# Adjusting share of Ge replaced by Pb to reach a target distance to the site's neighbours for GeO2 (rutile)

To identify the share of Ge replaced by Pb giving a distance to the site's neighbours of 2.0932 Å (tolerance 0.0004 Å) for GeO2 (rutile), we performed PBEsol calculations in the unnamed code at several settings. Runs are available at 0, 6.25, 12.5 and 25 % and at no other settings.

The first run, at 0 %, gives 1.8956 Å. Since the first run was made at an extreme setting and the value obtained was too low, the remaining settings all lie on one side. Of these, 6.25 % is the next, and it gives 2.0934 Å. The search therefore ends at 6.25 %, with 2.0934 Å, after two runs.